Target: a mean nearest-neighbour distance of 2.47 Å for CuAuGe2 (P-3m1), within 0.01 Å. Parameter: thickness of a film with (10-10) faces. Method: PBE in GPAW. Calculations are available only at the following settings: 3.4, 6.9, 10.3 and 13.7 Å.

The first run, at 10.3 Å, gives 2.53 Å. Too high. With a single point the direction is undetermined, so 3.4 Å is tried next and gives 2.47 Å. This is within the tolerance, and the search ends.